To find the pressure at which NbReTe4 (P3m1) has a volume per atom of 25.00 Å³ within 0.10 Å³, runs at several settings are calculated with rev-vdW-DF2 in VASP. Calculations are available only at 0, 1.5, 3 and 6 GPa.

The search begins at 0 GPa, which gives 25.95 Å³.

So far the value is too high. It is known that pressure lowers the volume per atom, and this points to 1.5 GPa as the next setting. The calculation there gives 24.96 Å³. Since the value is now within the tolerance, no further runs are needed. The search took two runs in all.